# Setting the minimum direct gap of SiC (zinc blende) through the choice of thickness of a hydrogen-capped film with (110) faces

Using ABINIT 10.8.3 with PBE, we change the thickness of a hydrogen-capped film with (110) faces for SiC (zinc blende) until its minimum direct gap lies within 0.04 eV of 2.04 eV. The available settings are 6.2, 9.3, 12.4 and 15.5 Å, and no others.

The first run, at 6.2 Å, gives 2.46 eV. Since the first run, at an extreme setting, came out too high, the search can only move in one direction. 9.3 Å is next and yields 2.03 eV. At 9.3 Å the result, 2.03 eV, is close enough to 2.04 eV. The search took two runs.